This search aims to find which of 8 crystals of space group I4mm that contain chlorine reaches a formation energy of -0.943 eV/atom, to within 0.100 eV/atom. The calculations use MACE-MPA-0 in MACE 0.3.16, one crystal after another. Each candidate's volume per atom has been calculated before, and those values are collected below.

```
candidate	volume per atom (Å³)
SrPCl	29.2
La3BiCl4O4	19.8
La3LuCl4O4	19.1
In4Tl4IBr4Cl3	34.2
In4Tl4I3Br4Cl	36.6
La3ScCl4O4	18.9
La3PrCl4O4	19.4
La3YCl4O4	19.1
```

In earlier calculations on crystals of space group I4mm that contain chlorine, a larger volume per atom has mostly been accompanied by a higher formation energy, which gives the search a sensible direction. For In4Tl4I3Br4Cl, the first crystal tried, the result is -0.800 eV/atom. That is too high, so the next candidate should have a smaller volume per atom: In4Tl4IBr4Cl3, with 34.2 Å³. It gives -0.878 eV/atom. This is within the tolerance of the target value, so this crystal is the answer.